At which pressure does the lattice parameter c of Ta2NbVO10 (Pm) come to 12.6516 Å, within 0.0040 Å? We answered this with r2SCAN calculations in VASP. Only 0, 1.5, 3 and 4.5 GPa are available as settings for the runs.

A first calculation at 0 GPa yields 12.7001 Å.

It is known that pressure usually shortens the lattice parameters. The result so far was too high, so the next setting was 3 GPa. This gave 12.6493 Å.

The target was 12.6516 Å, and this result is within the tolerance. The search ended after two runs.

An interpolation between the runs places exactly 12.6516 Å at about 2.86 GPa.